We look for the biaxial strain in the (001) plane that brings the density of KNiF3 (cubic perovskite) to 3.75 g/cm³, within 0.01 g/cm³, calculating each setting with PBE in VASP. Only the settings -0.75, 0, +0.75 and +1.5 % are available, so the search is limited to these values.

Run one is at 0 %. It gives 3.79 g/cm³.

Because stretching a crystal usually lowers its density and the current value is too high, the next setting to try is +0.75 %. This yields 3.75 g/cm³. The result matches the target within the tolerance, so we stop here.